Search over share of In replaced by Ti for a given lattice parameter a of AlIn2Sb3 (Cm)

For AlIn2Sb3 (Cm), we look for the share of In replaced by Ti at which the lattice parameter a equals 14.98 Å within a tolerance of 0.01 Å. The answer is found by running PET-OMat-S calculations in UPET at several settings. The settings available for runs are 0, 8.33, 12.5 and 25 %, and each run uses exactly one of them.

The search begins at 12.5 %, where the result is 15.13 Å. Being too high, this first value calls for a second run to find the direction. At 8.33 % the result is 15.16 Å. The last step went the wrong way, so the next run is made on the other side, at 25 %, and gives 14.98 Å. This meets the target of 14.98 Å within the tolerance, and the search stopped after three runs in total.